## Search among crystals of space group Pmn2_1 that contain selenium for a set density

The search covers 12 crystals of space group Pmn2_1 that contain selenium, and ends when a candidate with a density of 7.80 g/cm³, within 0.10 g/cm³, is found. Each MACE-MPA-0 calculation is done in MACE 0.3.16. The table below gives the known mean atomic mass of every candidate.

```
candidate   mean atomic mass (u)
Co2SeC                        52
MgCu2SiSe4                    62
RuTeSe                       103
Ca2SeSO6                      29
Ag3PSe4                       84
Pb2SeS                       131
FeTeSe                        87
MnCoSeC                       51
Zn2TeSe                       84
CdSeO4                        43
OsTeSe                       132
Cd2SeS                        84
```

Candidates are picked using a trend seen in earlier results for crystals of space group Pmn2_1 that contain selenium, where a higher mean atomic mass mostly goes with a higher density.

1. The search starts with OsTeSe, which gives 10.39 g/cm³.
2. Too high, so FeTeSe is chosen next for its lower mean atomic mass of 87 u. Its result is 7.78 g/cm³.

With this result the crystal sought has been found, and the search ends.